Which of 14 crystals that contain palladium has a product of resistivity and mean free path of 11.028 ×10⁻¹⁶ Ω m², within 0.200 ×10⁻¹⁶ Ω m²? The product of resistivity and mean free path is calculated with PBEsol in Quantum ESPRESSO, one candidate at a time. Earlier calculations give the Fermi velocity of each candidate, listed below.

| candidate | structure | mean Fermi velocity (×10⁵ m/s) |
|---|---|---|
| LiPd3 | Cu3Au type | 3.3 |
| Li2AlPd | F-43m | 8.6 |
| LiIn2Pd | Heusler | 10.5 |
| InCuPd2 | P3m1 | 5.5 |
| HgPd | P4/mmm | 9.8 |
| Au3Pd | Cu3Au type | 9.1 |
| PdPt3 | P4/mmm | 3.3 |
| LiPd | WC type | 7.5 |
| LiGa2Pd | Heusler | 10.7 |
| Au3Pd | Pmm2 | 8.8 |
| Hf2Pd | I4/mmm | 4.9 |
| CuAuPd2 | P3m1 | 4.2 |
| Ag3Pd | Cu3Au type | 8.9 |
| Co3Pd | P4/mmm | 3.1 |

Earlier results for crystals that contain palladium show that those with a higher Fermi velocity mostly have a larger product of resistivity and mean free path. This guides the choice of candidates.

First, PdPt3 is calculated. Its product of resistivity and mean free path is 4.024 ×10⁻¹⁶ Ω m². That is too low, so a crystal with a higher Fermi velocity comes next: LiGa2Pd, with a Fermi velocity of 10.7 ×10⁵ m/s. It gives 11.156 ×10⁻¹⁶ Ω m². This crystal fits the requirement within the tolerance, which completes the search after two runs.